# WSiO5 (I4mm): finding the pressure that gives a chosen mean nearest-neighbour distance

The task is to find the pressure that gives WSiO5 (I4mm) a mean nearest-neighbour distance of 1.7171 Å, to within 0.0040 Å. The mean nearest-neighbour distance is calculated with PBEsol in SIESTA. The settings open to calculation are 0, 5, 10, 15 and 20 GPa.

A first calculation at 15 GPa gives 1.6754 Å.
At this stage the value is too low. Because pressure usually brings the atoms closer together, the search moves to 5 GPa. The result is 1.7060 Å.
A straight line through the last two runs reaches the target at about 1.4 GPa. The nearest available setting is 0 GPa, and it gives 1.7246 Å.
The results for 0 GPa and 5 GPa enclose the target of 1.7171 Å. These two settings are adjacent among those available. Neither is close enough to the target. The better of the pair is 0 GPa, at 1.7246 Å. A straight line through both results crosses the target at roughly 2.0 GPa.